Calculations with MACE-MPA-0 in MACE 0.3.16 are used, one candidate at a time, to find which of 15 crystals of space group P4/mmm that contain palladium has a transverse speed of sound of 2.308 km/s to within 0.040 km/s.

The following table gives the known mean atomic mass of every candidate.

```
candidate   mean atomic mass (u)
MnNi6Pd5                   78.27
Co2PdRuSi8                 45.84
GaPd5P                     90.40
MnFeNi5Pd                  63.83
Fe3Pd4Pt                   98.54
AgPd2Sn                   109.86
CuPdIr4                   156.47
Mg2ZnPd                    55.10
Fe9NiPd2                   64.51
Y3Zn2Pd                    83.98
FeNi5PdRe                  80.24
NiPdSi4                    46.24
Ni2PdPt                   104.72
PdPt                      150.75
CoPdSn4                   106.70
```

Among crystals of space group P4/mmm that contain palladium, a higher mean atomic mass has mostly gone with a lower transverse speed of sound in earlier results, and the choice of candidates follows this.

For CuPdIr4, the first candidate, the transverse speed of sound comes out as 1.936 km/s.

Next comes CoPdSn4, chosen for its lower mean atomic mass of 106.70 u because the last result was too low, and it yields 1.851 km/s.

Contrary to expectation, the value for CoPdSn4 moves away from the target. Clearly mean atomic mass is not the only factor, and the search continues. With the value too low, Fe9NiPd2 follows, having a lower mean atomic mass of 64.51 u. It gives 2.645 km/s.

According to a linear estimate from the last two results, the target lies at a mean atomic mass of about 82.42 u. Among those left, Y3Zn2Pd is nearest (83.98 u) and gives 2.269 km/s.

Since the result is close enough to the target of 2.308 km/s, this is the crystal sought, found after four runs.